Calculations with r2SCAN in VASP determine at which biaxial strain in the (10-10) plane the minimum optical phonon frequency of SrAlGeH (P3m1) reaches 119.68 cm⁻¹, to within 0.70 cm⁻¹. The accessible settings are limited to -1, 0, +1 and +2 %.

A first calculation at 0 % returns 121.13 cm⁻¹. Above the target, and with one run the way to go is unclear. The run at −1 % gives 124.40 cm⁻¹. The change went the wrong way, so the next run is at +2 %, on the opposite side, yielding 113.84 cm⁻¹. Since the target falls between the values at 0 % and +2 %, the run at +1 %, between them, comes next and gives 117.59 cm⁻¹. The settings 0 % and +1 % are neighbours, and the target of 119.68 cm⁻¹ falls between their results. Neither is within tolerance. The best available is 0 %, with 121.13 cm⁻¹. Interpolation between the two suggests about +0.4 %.